We search 10 crystals of three elements for one with an electronic permittivity of 4.7, within 0.1, computing candidates one by one with PBE in VASP.

Known values of the band gap, taken from earlier calculations, are given for all candidates in the table.

\begin{tabular}{lr}
\hline
candidate & band gap (eV) \\
\hline
CeHf3O8 (Pm-3m) & 2.05 \\
Cs2IF (R-3m) & 3.58 \\
GeC2O6 (C222) & 3.99 \\
CaZrO3 (cubic perovskite) & 3.30 \\
Si5PbC6 (P31m) & 2.01 \\
NaLi3Br4 (Pm-3m) & 4.59 \\
Na4BrCl3 (Pm-3m) & 4.73 \\
ScClO (P4/nmm) & 4.06 \\
KLi7O4 (P-43m) & 3.88 \\
LaAlO3 (I4/mcm) & 3.57 \\
\hline
\end{tabular}

The choice is guided by earlier results for crystals of three elements: where the band gap is larger, the electronic permittivity is mostly lower.

A first run on CeHf3O8 yields 6.0. Too high. Moving to a larger band gap, we try CaZrO3 (3.30 eV) and get 4.6. That matches the target of 4.7, and the search among crystals stops here.